Candidates are calculated one after another until one has a maximum zone-centre phonon frequency without LO shift of 237.8 cm⁻¹, within 6.0 cm⁻¹. The pool holds 8 crystals that contain tellurium. The method is PBE+D3(BJ) in the unnamed code. Earlier calculations give the mean nearest-neighbour distance of each candidate. The table lists these values.

\begin{tabular}{lrr}
\hline
candidate & structure & mean nearest-neighbour distance (Å) \\
\hline
Ga2Tl2TeSe3 & P3m1 & 2.6413 \\
Bi2Sb2Te3S3 & C2/m & 2.8309 \\
ReTeS & P6\_3mc & 2.4981 \\
WMoTe4 & Cm & 2.7179 \\
ReTeS & P-6m2 & 2.5533 \\
Sb2TeSe & P3m1 & 2.9450 \\
Zn3In2Te6 & P3m1 & 2.6944 \\
Ta2Mo2TeSe7 & P3m1 & 2.5773 \\
\hline
\end{tabular}

The choice of candidate follows a rule for crystals that contain tellurium. In earlier results, a larger mean nearest-neighbour distance mostly came with a lower maximum zone-centre phonon frequency without LO shift.

The search starts with ReTeS (P6_3mc). The result is 376.0 cm⁻¹. The target is lower. Hence Bi2Sb2Te3S3 is tried, whose mean nearest-neighbour distance is larger at 2.8309 Å. Its value is 233.2 cm⁻¹. This crystal meets the target of 237.8 cm⁻¹. The search ends here.